This entry determines the strain along [100] under uniaxial stress at which the transverse strain of MgAl2Ga2CdO8 (Imm2) reaches −0.3 %, within 0.1 %, using r2SCAN calculations in VASP 6.6.1. Runs exist for -2, -1, +1 and +2 % only.

Starting at +2 % yields −0.6 %. At this point the value is too low. From physics, a crystal that is stretched in one direction usually shrinks across it, so +1 % comes next, with a result of −0.3 %. That result meets the target of −0.3 % within the tolerance, so no further runs are needed.